Which of 14 crystals that contain selenium has a band gap of 1.9 eV, within 0.1 eV? The band gap is calculated for one candidate at a time with HSE06 in VASP 6.6.1. The crystal structures used here were relaxed beforehand with r2SCAN. Known beforehand is the mean atomic mass of every candidate:

```
candidate	structure	mean atomic mass (u)
Hg7SeS6	Imm2	119.7
AlGa2Ag3Se6	C2	80.3
CuBSeS	P-4	46.3
ZnCd3HgSe5	Cc	99.8
ZnPbSe2	P4/mmm	107.6
InAuSe2	R3m	117.4
In3AgP2Se2	P-4m2	84.0
CdAu2GeSe4	Amm2	111.9
VSe	Cmcm	65.0
MgCdHgSe3	P3m1	95.7
Ca3Te2Se	P-6m2	75.7
Ag2HgSnSe2S2	C2	94.6
Cd5Te4Se	I-4	115.1
MgZnCd2Se4	R3m	78.8
```

For crystals that contain selenium, earlier results link mean atomic mass and band gap. A higher mean atomic mass usually comes with a smaller band gap. The next candidate is chosen on this basis.

The search starts with In3AgP2Se2, whose band gap is 0.9 eV. The value is too low. So the next pick is VSe, whose mean atomic mass is lower, at 65.0 u. It gives 2.4 eV. By a straight line through the last two results, the target lies near a mean atomic mass of 71.3 u. Ca3Te2Se comes closest among the rest (75.7 u) and gives 2.4 eV. This is above the target. A candidate with a higher mean atomic mass is needed, and AlGa2Ag3Se6 (80.3 u) is chosen. It gives 1.2 eV. A straight line through the last two results puts the target at a mean atomic mass of about 77.6 u. Of the candidates left, MgZnCd2Se4 is closest, at 78.8 u. It gives 2.0 eV. This crystal matches the target. The search ends after five runs.